Biaxial strain in the (001) plane required for a given volume per atom of Cu2HgSnSe4 (I-4)

Target: volume per atom of Cu2HgSnSe4 (I-4) equal to 25.375 Å³ ± 0.030 Å³, varying the biaxial strain in the (001) plane. Method: SevenNet-l3i5, run in SevenNet 0.13.0. Runs can be performed at -2, -1, 0, +1 and +2 %, and at no other setting.

Run 1: at 0 %, result 25.513 Å³. The current result is too high, and stretching a crystal usually gives it more volume. The search therefore moves to -1 %. Result: 25.356 Å³. The deviation from 25.375 Å³ is within the tolerance. The search is complete after two runs.